Among 11 crystals that contain germanium, which reaches a minimum direct gap of 1.34 eV to within 0.10 eV? Calculations with GPAW 26.7.0 at the GLLB-SC level, one crystal at a time, decide it. Structures were relaxed beforehand with rVV10.

Candidates and their mean atomic mass, known beforehand:

| candidate | structure | mean atomic mass (u) |
|---|---|---|
| Ge3Sn3Te3SeS2 | Cm | 92 |
| Ge2SeS | P2_1/m | 64 |
| GeSnBi4S8 | C2/m | 92 |
| CdGe2I6 | P-3m1 | 113 |
| CdGe2Br6 | P-3m1 | 82 |
| Sc2Ge2Te5 | P-3m1 | 97 |
| Ge2As2Te5 | P-3m1 | 104 |
| Ge4NClF4 | Cm | 42 |
| GeSb4Te7 | P-3m1 | 121 |
| GeBi2Sb2Se7 | P3m1 | 107 |
| Ge2TeSe | Pmc2_1 | 88 |

Earlier results for crystals that contain germanium show that those with a higher mean atomic mass mostly have a smaller minimum direct gap, which guides the choice. We start with Ge2SeS, which gives 2.08 eV. Since the value is too high, we pick CdGe2Br6 with its higher mean atomic mass (82 u) and obtain 3.72 eV. The result for CdGe2Br6 moved away from the target, against the rule of thumb, so the mean atomic mass is not all that counts. The search continues. Since the value is too high, we pick GeSb4Te7 with its higher mean atomic mass (121 u) and obtain 0.39 eV. Too low. Next is GeBi2Sb2Se7, with the lower mean atomic mass of 107 u, giving 0.52 eV. Since the value is too low, we pick GeSnBi4S8 with its lower mean atomic mass (92 u) and obtain 1.32 eV. The result is within tolerance, so this is the crystal sought, and the search ends after five runs.